**Screening crystals that contain indium for a target bulk modulus**

Here we look for a crystal among 12 crystals that contain indium with a bulk modulus of 33.67 GPa, within 5.00 GPa, calculating the bulk modulus with SevenNet-l3i5 in SevenNet 0.13.0 candidate by candidate.

The volume per atom of each candidate comes from earlier calculations and is collected in the following table.

```
candidate           volume per atom (Å³)
GaIn3Sb4 (P-43m)                    34.9
NaInSnO4 (Pmc2_1)                   13.1
AlGaIn3P5 (Cm)                      24.1
YInN2 (I4_1/amd)                    14.0
TiIn3O6 (R3)                        12.8
InW6Sn (Pm-3)                       17.0
Al3GaInAs5 (Cm)                     24.8
Ga4In4SbAs6P (Pm)                   27.1
AlGa2InO6 (R3)                      10.4
In4Si2GeSnO14 (Cm)                  13.3
In3AuAs3P (Amm2)                    27.6
Ga2In2SbP3 (Cm)                     25.7
```

As a guide, earlier results show that crystals that contain indium with a larger volume per atom mostly have a lower bulk modulus.

The first candidate is Al3GaInAs5, and its bulk modulus comes out as 60.11 GPa.

Too high. Moving to a larger volume per atom, the next choice is In3AuAs3P (27.6 Å³), which yields 49.74 GPa.

Since the result is above the target, a crystal with a larger volume per atom comes next. GaIn3Sb4, at 34.9 Å³, gives 35.29 GPa.

That matches 33.67 GPa within the tolerance, so this crystal is the one sought, found after three runs.